Searching films with (100) faces that contain silicon for a chosen work function

Among 9 films with (100) faces that contain silicon, we look for one whose work function is 4.466 eV, give or take 0.050 eV, using PBEsol in VASP to calculate one candidate after another. The table shows the mean nearest-neighbour distance for every candidate, taken from earlier calculations.

| candidate | crystal structure | film | mean nearest-neighbour distance (Å) |
|---|---|---|---|
| GdNiSi(100) | P4/nmm | 10.1 Å | 2.46 |
| TiNiSi2(100) | Pmn2_1 | 5.7 Å | 2.39 |
| ZrHfSi2(100) | – | 11 Å, Zr at the surface | 2.61 |
| TiNiSiGe(100) | Pmn2_1 | 3.8 Å | 2.40 |
| TiMoSi2(100) | Pmn2_1 | 5.9 Å | 2.44 |
| NbWSi4(100) | Cmmm | 9.1 Å | 2.58 |
| YRh2Si2(100) | I4/mmm | 8.0 Å | 2.48 |
| Hf2Nb3W3Si6Ge4(100) | – | 12 Å, Hf at the surface | 2.65 |
| TiTaSi3Ge(100) | C2 | 4.2 Å | 2.56 |

The search is guided by earlier results for films with (100) faces that contain silicon, in which a larger mean nearest-neighbour distance usually came with a smaller work function.

First up is TiNiSiGe(100), which gives 4.556 eV. That is too high, so the next candidate should have a larger mean nearest-neighbour distance: TiMoSi2(100), at 2.44 Å. It gives 4.492 eV. This crystal meets the target, and the search stops here.